### Reaching a target mean nearest-neighbour distance in CoPtO2 (R-3m) by adjusting the thickness of a film with (11-20) faces

Using PBEsol in VASP 6.6.1, we look for the thickness of a film with (11-20) faces that brings the mean nearest-neighbour distance of CoPtO2 (R-3m) to 1.863 Å, with a tolerance of 0.001 Å. The available settings are limited to 4.2, 5.6, 7 and 8.4 Å.

The first run, at 7 Å, gives 1.885 Å.
That is too high, and a single run doesn't tell us which way to go, so a second run is made at 5.6 Å. It gives 1.879 Å.
The step was in the right direction, so we keep going and run at 4.2 Å. The result is 1.863 Å.
The result is close enough to the target, so we are done after three runs.